The target is a mean nearest-neighbour distance of 2.553 Å for Ge5Sn3 (Cm), within 0.001 Å, and the setting to be found is the shear strain between [010] and [100]. All runs use r2SCAN in VASP. Only the settings 0, +2.25, +4.5 and +6.75 % can be used for the calculations.

The search begins at 0 %. The result is 2.561 Å. The starting setting sat at the edge of what is available, and the value it produced is too high. That leaves only settings on one side. Running +2.25 % next gives 2.559 Å. The last step went the right way but not far enough, so the next run is at +4.5 %, further on. It gives 2.557 Å. The value approached the target without reaching it, so the next run moves on to +6.75 %. It gives 2.553 Å. That is within the accepted range of the target, so the search finishes here.

The following table gives each run in turn, in the same order as the calculations were done.

| strain (%) | mean nearest-neighbour distance (Å) |
|---|---|
| 0 | 2.561 |
| 2.25 | 2.559 |
| 4.5 | 2.557 |
| 6.75 | 2.553 |